### Screening gold-doped crystals for a set change in volume per atom

The task: find, among 10 gold-doped crystals, a crystal whose change in volume per atom comes within 0.100 % of 0.484 %. VASP computes one candidate after the other with PBEsol.

Earlier work has calculated the distance to the site's neighbours for all candidates. The table lists them.

| candidate | crystal structure | defect | mean distance to neighbours (Å) |
|---|---|---|---|
| Zr3Tl | Pm-3n | Au-doped, cell of 32 atoms | 3.058 |
| Al3CoCu | P3m1 | Au-doped, cell of 30 atoms | 2.645 |
| MgZnGe2O6 | R3 | Au-doped, cell of 40 atoms | 2.154 |
| MgCu2 | R-3m | Au-doped, −1.5% biaxial strain in the (111) plane, cell of 24 atoms | 2.871 |
| ScAg | CsCl type | Au-doped, cell of 32 atoms | 2.902 |
| MgZnSiO4 | Imma | Au-doped, cell of 28 atoms | 2.232 |
| NiCu6Pt | P4/mmm | Au-doped, cell of 32 atoms | 2.607 |
| SrGa2CdPd | Cmme | Au-doped, cell of 30 atoms | 2.898 |
| Pt | fcc | Au-doped, cell of 27 atoms | 2.782 |
| HfNi5 | F-43m | Au-doped, cell of 24 atoms | 2.804 |

In earlier results for gold-doped crystals, candidates whose distance to the site's neighbours is larger mostly have a change in volume per atom that is smaller. This guides which one the search tries.

For Au-doped ScAg, the first candidate, the calculation returns -0.141 %. Too low. We turn to Au-doped Pt, whose distance to the site's neighbours is smaller at 2.782 Å, and obtain 0.438 %. This crystal fits the target, and the search finishes after two runs.